At what pressure does the mean nearest-neighbour distance of WS3 (P6/mmm) come to 2.3002 Å, within 0.0010 Å? To find out, we ran PBEsol calculations in the unnamed plane-wave code at several settings. The calculations can only be carried out at 0, 1, 2, 3 and 4 GPa, so the answer has to come from among these settings.

At 0 GPa, the first calculation yields 2.3229 Å. Our current value is too high. Physics points the way here: pressure usually brings the atoms closer together. Following that, we moved to 2 GPa and obtained 2.3078 Å.

Fitting a straight line through the two most recent results gives about 3.0 GPa, and the nearest setting, 3 GPa, yields 2.3008 Å. The result is within the tolerance, which completes the search after three runs.